# Finding the right ionisation energy among single layers

Which of 11 single layers has an ionisation energy of 5.277 eV, to within 0.070 eV? To find out, the ionisation energy is calculated for one candidate at a time with PBEsol in PySCF 2.15.1. Before any of these values were calculated, the structures were relaxed using PBE. For each candidate, the band gap has already been calculated. Those values are as follows.

<table>
<tr><th>candidate</th><th>band gap (eV)</th></tr>
<tr><td>AlBN2</td><td>3.9</td></tr>
<tr><td>MoSe2</td><td>1.5</td></tr>
<tr><td>WMoS4</td><td>1.7</td></tr>
<tr><td>WMoSe4</td><td>1.5</td></tr>
<tr><td>WMoTe4</td><td>1.1</td></tr>
<tr><td>CdHgBr4</td><td>2.3</td></tr>
<tr><td>Mo3Se4S2</td><td>1.5</td></tr>
<tr><td>GaSe</td><td>1.7</td></tr>
<tr><td>GeSnCl4</td><td>2.3</td></tr>
<tr><td>Si2Se3S</td><td>2.7</td></tr>
<tr><td>GaTe</td><td>1.3</td></tr>
</table>

Among single layers, a larger band gap has usually gone hand in hand with a higher ionisation energy. That pattern steers the search. For GaSe, the first crystal calculated, the ionisation energy is 5.868 eV. Since the value is above the target, a crystal with a smaller band gap comes next. WMoTe4, whose band gap is 1.1 eV, yields 4.032 eV. To bring the value up, the next choice has a larger band gap: WMoSe4, at 1.5 eV, giving 5.301 eV. With that result, the search has found its crystal, after three runs.